The lattice parameter a of Zr2TiVS8 (P-3m1) is to be brought to 3.505 Å, within 0.003 Å. The required pressure is found by runs with rev-vdW-DF2, done in VASP. Only the settings 0, 1, 2 and 4 GPa are available for runs.

The search is started at 2 GPa. The result is 3.473 Å.

0 GPa is chosen next. The reason is that the current value is too low and pressure usually shortens the lattice parameters. The run at 0 GPa gives 3.505 Å.

The run at 0 GPa gives 3.505 Å. The target is met. The search took two runs.